For 12 films that contain germanium, the net spin moment per atom is calculated with LDA in CP2K, candidate by candidate, until one reaches 0.872 μB within 0.020 μB. The crystal structures were relaxed beforehand with a different method, PBEsol.

Earlier calculations give the density of states near the Fermi level of each candidate, listed below.

| candidate | crystal structure | film | DOS within 0.2 eV of the Fermi level (states/eV per atom) |
|---|---|---|---|
| MgMn2GaGe2(100) | – | 8 Å, Ga at the surface | 0.5 |
| Fe3Ge(111) | Cu3Au type | 4.1 Å | 1.1 |
| Fe5Ge3Sn2(10-10) | – | 7 Å, Sn at the surface | 0.8 |
| CaMn2Ge2(100) | I4/mmm | 5.9 Å | 0.8 |
| MnGe(001) | P2_13 | 4.7 Å | 0.6 |
| MnAlGe(100) | P4/nmm | 3.9 Å | 0.9 |
| MgMnGe(100) | P4/nmm | 3.8 Å | 0.7 |
| MnNi2Ge(110) | Heusler | 8.1 Å | 0.6 |
| Fe5Si2Ge3(10-10) | – | 7 Å, Si at the surface | 0.7 |
| MgMn2ZnGe2(100) | – | 8 Å, Zn at the surface | 0.7 |
| Fe3Ge2(11-20) | P-6m2 | 3.9 Å | 1.1 |
| FeGe(001) | P2_13 | 4.6 Å | 0.9 |

Among films that contain germanium, a higher density of states near the Fermi level mostly goes with a larger net spin moment per atom, according to earlier results. This guides the choice of candidates. The first run, for MnGe(001), yields a net spin moment per atom of 1.288 μB. Too high. The next candidate, MgMn2GaGe2(100), has a lower density of states near the Fermi level of 0.5 states/eV per atom and gives 0.878 μB. This crystal is the one that was looked for, and the search ends after two runs.